## Finding a crystal with a chosen ionisation energy among films with (001) faces that contain sulfur

Using VASP with PBE, I determine which of 9 films with (001) faces that contain sulfur has an ionisation energy of 5.62 eV, to within 0.09 eV, by calculating one candidate after another. The table below lists the mean nearest-neighbour distance of each candidate, taken from earlier calculations.

| candidate | crystal structure | film | mean nearest-neighbour distance (Å) |
|---|---|---|---|
| SrS(001) | rock salt | 12.1 Å | 2.99 |
| Na4SnS4(001) | P-42_1c | 3.5 Å | 2.59 |
| Zr3Ti3S4O8(001) | – | 8 Å, S at the surface | 2.05 |
| MgS(001) | rock salt | 7.8 Å | 2.56 |
| PdSbS(001) | P2_13 | 12.5 Å | 2.51 |
| Mg2TeS(001) | – | 12 Å, S at the surface | 2.62 |
| PbS(001) | rock salt | 6.0 Å | 2.69 |
| KSbS2(001) | C2/c | 14.8 Å | 2.64 |
| Si2SO3(001) | – | 7 Å, S at the surface | 1.68 |

I guide the choice by a trend seen in earlier results for films with (001) faces that contain sulfur: those with a larger mean nearest-neighbour distance mostly have a lower ionisation energy. I begin with SrS(001) and obtain an ionisation energy of 4.56 eV. The last value is too low. I continue with MgS(001), whose mean nearest-neighbour distance of 2.56 Å is smaller, and get 5.58 eV. This is the crystal sought. The search is complete.